The task is to pick out, from 9 crystals that contain nickel, one with a maximum lasting d-shell moment of 0.9 μB within 0.1 μB. The candidates are calculated singly with PBEsol+DMFT in w2dynamics 1.1.5 on the bands of Quantum ESPRESSO 7.5. For the geometry, we relied on structures relaxed earlier with PBEsol. The calculations assume a paramagnet at 600 K. Here is the maximum instantaneous d-shell moment of every candidate, as found in earlier calculations.

```
candidate           max. instantaneous moment of a d shell (μB)
CoNi7 (Fm-3m)                                              1.78
Ba2NiPtO6 (P3m1)                                           1.19
CoNi2 (CdI2 type)                                          1.66
NdAl2Ni (Cmcm)                                             0.98
In2Ni2SnSb (P-4m2)                                         0.95
FeNi4Pd (P-3m1)                                            2.53
NiCN2 (Cmcm)                                               1.79
NiPd2Sn (P4/mmm)                                           0.99
FeNi2Pt12 (I4/m)                                           2.97
```

We lean on earlier results for crystals that contain nickel, in which a larger maximum instantaneous d-shell moment mostly goes together with a larger maximum lasting d-shell moment.

We began with In2Ni2SnSb, whose maximum lasting d-shell moment comes out at 0.0 μB. That is too low, so we moved to a crystal with a larger maximum instantaneous d-shell moment: CoNi7, at 1.78 μB. It gives 1.4 μB. A straight line through the last two results puts the target at a maximum instantaneous d-shell moment of about 1.48 μB. Of the candidates left, CoNi2 comes closest, with 1.66 μB, and it gives 0.9 μB. This crystal meets the target of 0.9 μB, which completes the search.